Reaching a chosen in-plane stress in Co2AuSn (P4/mmm) by adjusting the biaxial strain in the (100) plane

At which biaxial strain in the (100) plane does Co2AuSn (P4/mmm) attain an in-plane stress of 2.772 GPa, within 0.600 GPa? PBEsol calculations in VASP address this. Within this study, simulations are restricted to -2, -1, +1 and +2 %.

At -2 %, the initial calculation yields -6.693 GPa.
The value so far is too low. Since more stretching needs more tensile stress, the next run uses -1 % and gives -3.164 GPa.
Linear estimation from the last two points suggests about +0.7 %, so +1 % is run next, yielding 2.809 GPa.
Reaching 2.809 GPa at +1 %, the calculation meets the target.